### Matching a required band gap of CdZnS2 (P3m1) through the biaxial strain in the (11-20) plane

This search looked for the biaxial strain in the (11-20) plane that gave CdZnS2 (P3m1) a band gap of 1.14 eV, within 0.02 eV. The band gap was calculated with PBEsol, using GPAW 26.7.0. Runs were possible only at the settings 0, +1.5, +3 and +4.5 %, so the calculations were limited to these values.

At 0 %, the first calculation gave 1.29 eV.

With the first result too high at the outermost setting, only one direction was left to search. I then ran +3 %, and it gave 0.98 eV.

A straight line through the last two runs reached the target at about +1.5 %. The nearest available setting was +1.5 %, which gave 1.14 eV.

As this was close enough to 1.14 eV, the search was finished.